This search asks at which pressure LiAl (Fd-3m) reaches a mean nearest-neighbour distance of 2.616 Å, within 0.008 Å. GPAW with r2SCAN supplies the values. The available runs use 0, 4, 8 and 12 GPa, and nothing lies in between.

A first run at 4 GPa returns 2.688 Å. The current result is too high. Since pressure usually brings the atoms closer together, the next run moves to 8 GPa, which gives 2.637 Å. The direction is right, the step too small. At 12 GPa, further along, we obtain 2.597 Å. Between 8 GPa and 12 GPa, which sit next to each other among the settings, the result crosses 2.616 Å. Neither value lies within the tolerance, so the search ends without a match. 12 GPa gives the nearest result, 2.597 Å. Interpolating linearly, the target falls at about 10.1 GPa.